Which of the crystals of two elements meets the volume per atom target

Using PBE in VASP, candidates from 13 crystals of two elements are calculated in turn to find a volume per atom of 16.55 Å³, within 0.80 Å³. The mean atomic mass is already known for every candidate and is listed below.

| candidate | mean atomic mass (u) |
|---|---|
| Hg2O (CdI2 type) | 139 |
| Si3C4 (R-3m) | 19 |
| BTe (Cmcm) | 69 |
| YRe3 (Cu3Au type) | 162 |
| Zn7O (P-3m1) | 59 |
| GaP (P6_222) | 50 |
| LaTe4 (Im-3m) | 130 |
| Al7Sn (Fm-3m) | 38 |
| PbTe (R3m) | 167 |
| GaSb2 (P4/nmm) | 104 |
| Sc5Al (P-6m2) | 42 |
| Si3F4 (F-43m) | 23 |
| RbH3 (Amm2) | 22 |

In crystals of two elements, mean atomic mass is a useful guide, since earlier results mostly pair a higher mean atomic mass with a larger volume per atom.

A first calculation for PbTe gives 35.43 Å³. That is too high, so the next candidate should have a lower mean atomic mass: Al7Sn, with 38 u, which gives 18.09 Å³. A straight line through the last two results puts the target at a mean atomic mass of about 27 u. Of those left, Si3F4 comes nearest (23 u) and gives 15.77 Å³. This is the crystal sought, and the search ends.